The aim is to find, among 14 crystals that contain oxygen, one whose band gap is 2.757 eV within 0.200 eV. Candidates are done one at a time, with PBEsol in GPAW 26.7.0.

The mean atomic mass of each candidate is listed below. These values are already known.

```json
[
  {"candidate": "KClO4", "structure": "F-43m", "mean atomic mass (u)": 23.1},
  {"candidate": "NiAs2O4", "structure": "P4_2/mbc", "mean atomic mass (u)": 38.9},
  {"candidate": "MgZnSn2O4", "structure": "P3m1", "mean atomic mass (u)": 48.9},
  {"candidate": "NbSnO4", "structure": "Cmmm", "mean atomic mass (u)": 45.9},
  {"candidate": "ZnSeO3", "structure": "Pnma", "mean atomic mass (u)": 38.5},
  {"candidate": "LiSb3O8", "structure": "P2_1/c", "mean atomic mass (u)": 41.7},
  {"candidate": "CdSiCO", "structure": "P3m1", "mean atomic mass (u)": 42.1},
  {"candidate": "NaNbO3", "structure": "Amm2", "mean atomic mass (u)": 32.8},
  {"candidate": "GeCO4", "structure": "P2", "mean atomic mass (u)": 24.8},
  {"candidate": "In3IO4", "structure": "P4/mmm", "mean atomic mass (u)": 66.9},
  {"candidate": "CdSnO3", "structure": "R3m", "mean atomic mass (u)": 55.8},
  {"candidate": "ZnCdSiO4", "structure": "Imma", "mean atomic mass (u)": 38.6},
  {"candidate": "Mg4Si2GeSnO12", "structure": "P1", "mean atomic mass (u)": 26.8},
  {"candidate": "TaNbV2O10", "structure": "Pm", "mean atomic mass (u)": 38.3}
]
```

Earlier results for crystals that contain oxygen show that a higher mean atomic mass mostly goes with a smaller band gap. This guides the choice among the candidates.

The search starts with GeCO4. The result is 3.836 eV.

That is too high. The next candidate has a higher mean atomic mass. It is NaNbO3, at 32.8 u, and it gives 2.152 eV.

A linear estimate from the last two results gives a mean atomic mass of about 29.9 u. The nearest remaining candidate is Mg4Si2GeSnO12, with 26.8 u. Its result is 2.854 eV.

Its value meets the target of 2.757 eV. This is the crystal that was looked for.